For Si3N4 (P6_3/m), we vary the strain along [0001] under uniaxial stress until the band gap matches 5.398 eV to within 0.020 eV, calculated with mBJ in VASP. Before the calculations, each crystal structure was relaxed with PBE. Only the settings 0, +0.75, +1.5 and +2.25 % are admissible for the calculations.

The first run, at 0 %, gives 5.721 eV. The opening run at the edge of the range produced a value that is too high. With one side excluded, the search continues at +1.5 %, which yields 5.395 eV. The search is complete after two runs, since this value matches the target within the tolerance.